# Finding a crystal with the wanted density of states near the Fermi level among crystals of space group P4/nmm

The question is which of 13 crystals of space group P4/nmm has a density of states near the Fermi level of 0.16 states/eV per atom, within 0.02 states/eV per atom. I calculated candidates one at a time using WC in SIESTA 5.4.2. Before these calculations, the structures had been relaxed with PBE.

The table below lists the mean atomic mass of each candidate, which was already known.

| candidate | mean atomic mass (u) |
|---|---|
| LaCuPO | 62.4 |
| SrPd2As2 | 90.1 |
| CrSbN | 62.6 |
| CrWN | 83.3 |
| LaCoPO | 61.2 |
| BeCuP | 34.5 |
| NbCrN | 53.0 |
| BeInP | 51.6 |
| LaNi2As2 | 81.2 |
| LaFePO | 60.4 |
| LaRh2As2 | 98.9 |
| MnCuP | 49.8 |
| MnGeSn | 82.1 |

Earlier results for crystals of space group P4/nmm show that those with a higher mean atomic mass mostly have a higher density of states near the Fermi level. I used this to guide the choice. The first candidate is NbCrN, and its density of states near the Fermi level comes out as 0.39 states/eV per atom. Above the target, so I went to a lower mean atomic mass. BeCuP (34.5 u) gives 0.16 states/eV per atom. That is close enough to 0.16 states/eV per atom, so the search ends with this crystal.